# Search among crystals that contain oxygen for a specified density

The aim is to identify, among 11 crystals that contain oxygen, one whose density equals 7.1 g/cm³ within 0.1 g/cm³. Each candidate is calculated separately in VASP 6.6.1 using TM.

The following table lists the candidates together with their mean atomic mass, which is already known.

```
candidate                  mean atomic mass (u)
ZrSi3O8 (Cmmm)                             25.3
TeO2 (P4_12_12)                            53.2
NbInO4 (P2/c)                              45.3
CaGeO3 (R-3)                               32.1
GeSnO3 (cubic perovskite)                  47.9
Sr4WMoO8 (Cmmm)                            54.2
CeO2 (fluorite)                            57.4
LiInO2 (R-3m)                              38.4
TlCuO2 (P6_3/mmc)                          75.0
Ba2TaAlO6 (Fm-3m)                          57.9
NiPdO2 (R-3m)                              49.3
```

Earlier results for crystals that contain oxygen show that those with a higher mean atomic mass mostly have a higher density. This trend guides the choice of the next candidate.

Calculated first, Sr4WMoO8 gives a density of 6.3 g/cm³. With the value too low, CeO2 is chosen next for its higher mean atomic mass of 57.4 u. The calculation returns 7.1 g/cm³. This is close enough to the target of 7.1 g/cm³, and the search concludes with this crystal after two runs.